# Screening crystals that contain oxygen by band gap

Search across 14 crystals that contain oxygen. Target band gap: 2.5 eV ± 0.2 eV. Each candidate is run with r2SCAN+D3(BJ) in the unnamed plane-wave code. All structures were relaxed with PBEsol before these calculations. Mean atomic mass is already known for all candidates:

```json
[
  {"candidate": "ScAl2InO6 (P2_1/c)", "mean atomic mass (u)": 30.97},
  {"candidate": "Na8Ti3SnO12 (C2)", "mean atomic mass (u)": 26.59},
  {"candidate": "LaScAl2O6 (P2_1/c)", "mean atomic mass (u)": 33.38},
  {"candidate": "Sr2ZrTiO6 (I4/m)", "mean atomic mass (u)": 41.03},
  {"candidate": "Na2SnO3 (C2/c)", "mean atomic mass (u)": 35.45},
  {"candidate": "MgZn4O5 (R3m)", "mean atomic mass (u)": 36.58},
  {"candidate": "TaNb3O10 (Pm)", "mean atomic mass (u)": 44.26},
  {"candidate": "Ta3NbO10 (Pm)", "mean atomic mass (u)": 56.84},
  {"candidate": "ScAl2BiO6 (P2_1/c)", "mean atomic mass (u)": 40.39},
  {"candidate": "TiRu3O8 (P2/m)", "mean atomic mass (u)": 39.92},
  {"candidate": "Na2TiO3 (C2/c)", "mean atomic mass (u)": 23.64},
  {"candidate": "YScAl2O6 (P2_1/c)", "mean atomic mass (u)": 28.38},
  {"candidate": "NbVO4 (P2_1/c)", "mean atomic mass (u)": 34.64},
  {"candidate": "Sr4RhSbO8 (C2/m)", "mean atomic mass (u)": 50.22}
]
```

Earlier results for crystals that contain oxygen show that a higher mean atomic mass mostly comes with a smaller band gap. This guides the choice of candidate.

1. Run 1, Na2TiO3: 3.8 eV.
2. Result too high. Next candidate ScAl2InO6, mean atomic mass 30.97 u, higher than before. Result 3.3 eV.
3. From a linear estimate, the target lies at a mean atomic mass of about 42.70 u. TaNb3O10 has 44.26 u and yields 2.5 eV.

This crystal is the one the search was looking for.